The runs below search for the share of Fe replaced by Mn that gives Fe2P (P4/nmm) a lattice parameter c of 5.7601 Å, allowing 0.0030 Å either way. They were done with PBE in GPAW. Calculations exist at 0, 6.25, 12.5 and 25 %. Settings in between were not run.

At 25 %, the first calculation gives 5.7706 Å.

The first run used a setting at one end of the available range, and its value came out too high. Only settings on one side of it remain, so the next run uses 12.5 %. It gives 5.7602 Å. This meets the target of 5.7601 Å within the tolerance. The search took two runs in total.